**Tuning the maximum zone-centre vibration frequency of Te (P3_121) through the share of Te replaced by Se**

My goal was a maximum zone-centre vibration frequency of 184 cm⁻¹ for Te (P3_121), within 5 cm⁻¹, by adjusting the share of Te replaced by Se. I did the calculations in the unnamed plane-wave code at the r2SCAN+D3(BJ) level. Of all the settings, only 0, 33.3, 50, 91.7 and 100 % are open to me for runs.

The first calculation was at 0 %. It came out at 149 cm⁻¹. The value from my first run was too low, and that run had used the last setting available in that direction. That left one side only, so I tried 33.3 % and got 186 cm⁻¹. This is close enough to 184 cm⁻¹, and the search ended with that run.